We looked for the pressure that brings the band gap of Cs2BrCl6F (Fm-3m) to 0.97 eV (tolerance 0.01 eV), calculating with PBEsol in the unnamed plane-wave code. The settings open to us are limited to -2, -1, 0, 0.3, 0.7, 1.5, 3, 5, 7.5 and 10 GPa.

At 0 GPa the result is 0.95 eV. The value is below the target. With only one point the direction is unclear, so a second run at −1 GPa was made, giving 0.97 eV. Close enough to 0.97 eV, so the search is complete.